We determine the biaxial strain in the (0001) plane at which the mean nearest-neighbour distance of TiSn2Se3S3 (P3m1) reaches 2.5650 Å to within 0.0010 Å, using PBE+D3(BJ) calculations performed with the unnamed plane-wave code. Calculations could be carried out only at -2.25, -1.5, -0.75 and 0 %.

The first run, at 0 %, gives 2.5785 Å. The value obtained so far is too high. Since stretching a crystal usually moves its atoms apart, the next run used −1.5 %, which gave 2.5645 Å. The result agrees with the target of 2.5650 Å within the tolerance, which concludes the search. The interpolated setting for exactly 2.5650 Å is approximately −1.446 %.